### Protocol: the pressure needed for a target lattice parameter c of HfTaNb2N4 (P2/m)

I want to find the pressure at which HfTaNb2N4 (P2/m) has a lattice parameter c of 5.3790 Å, within 0.0030 Å. For this, I run PBEsol calculations in SIESTA. The set of settings I can compute is fixed to 0, 2.5, 5, 7.5 and 10 GPa, and no other setting can be checked.

At 0 GPa, the first calculation yields 5.4059 Å. So far the value is too high. It is known that pressure usually shortens the lattice parameters. I therefore choose 2.5 GPa as the next setting and obtain 5.3927 Å.

Drawing a straight line through the last two runs puts the target at roughly 5.1 GPa. I take 5 GPa, the nearest available, and get 5.3801 Å. This is within the tolerance, so I stop here.